The task is to find the pressure at which TaNb4CN4 (Amm2) has a lattice parameter b of 2.9583 Å, to within 0.0020 Å. The lattice parameter b is calculated with r2SCAN in VASP 6.6.1. Only the settings 0, 4, 8 and 12 GPa are available for the runs, so the answer has to be one of these.

Starting at 0 GPa, we obtain 2.9707 Å.

The value so far is too high. Since pressure usually shortens the lattice parameters, the next setting to try is 4 GPa, which gives 2.9582 Å.

No more runs are needed, since this result is within the tolerance of the target.